Using PBEsol in CP2K, I searched for the share of V replaced by Cr that brings the density of V3Si (Pm-3n) to 6.842 g/cm³, within 0.050 g/cm³. The settings are limited to 0, 16.7, 50, 83.3 and 100 %, so any run has to use one of them.

I started at 50 %, which gave 6.416 g/cm³. The value is too low, and one run alone does not show the direction. A second run at 0 % gave 5.951 g/cm³. A straight line through the last two runs reaches the target at about 96 %. The nearest setting available is 100 %, and it gave 6.856 g/cm³. Since this lies within the tolerance, no further runs were needed. The search took three runs in total.

For reference, here are all of these runs in the order they were carried out.

```
share replaced (%),density (g/cm³)
50,6.416
0,5.951
100,6.856
```